The thickness of a film with (001) faces at which MgSiO3 (C2/m) has an electron affinity of 3.336 eV (tolerance 0.010 eV) is determined from a series of PBE calculations with VASP. Calculations are available only at 5.6, 11.1, 16.7 and 22.2 Å.

Starting at 16.7 Å, the value obtained is 3.367 eV. Above target, direction unknown. A second run at 22.2 Å gives 3.336 eV. This satisfies the tolerance for the target value 3.336 eV, and the search ends after two runs.